Using PBEsol in VASP 6.6.1, we look for the biaxial strain in the (001) plane at which Ge2TeS (Pm) has a volume per atom of 24.51 Å³, give or take 0.07 Å³. Only the settings -1, 0, +1 and +2 % can be used for runs.

The search begins with a run at 0 %, which gives 24.02 Å³. The next run uses +2 %. It was chosen because the value so far is too low and because stretching a crystal usually gives it more volume. The result is 24.95 Å³. Drawing a straight line through the last two results, we expect the target near +1.1 %. We run the closest available setting, +1 %, and get 24.48 Å³. The result is within the tolerance, which ends the search.